# Adjustment of biaxial strain in the (100) plane to set the maximum zone-centre phonon frequency without LO shift of FeSeS (Pmn2_1)

For FeSeS (Pmn2_1), the biaxial strain in the (100) plane is adjusted until the calculated maximum zone-centre phonon frequency without LO shift lies within 3.00 cm⁻¹ of 402.00 cm⁻¹. All runs use PBEsol in VASP 6.6.1. Only the settings -2.4, -1.2, 0, +1.2 and +2.4 % can be computed.

Starting at 0 %, the result is 411.03 cm⁻¹. The value is above the target. To find which way the setting must move, a second run is made at -2.4 %, which gives 448.41 cm⁻¹.

The value moved away from the target. The setting is therefore changed in the opposite direction, to +1.2 %, giving 394.00 cm⁻¹. The search ends without a setting within the tolerance. The neighbouring settings 0 % and +1.2 % give results on either side of 402.00 cm⁻¹. The nearest result is that of +1.2 %, 394.00 cm⁻¹. A straight line between the two results gives the target at approximately +0.6 %.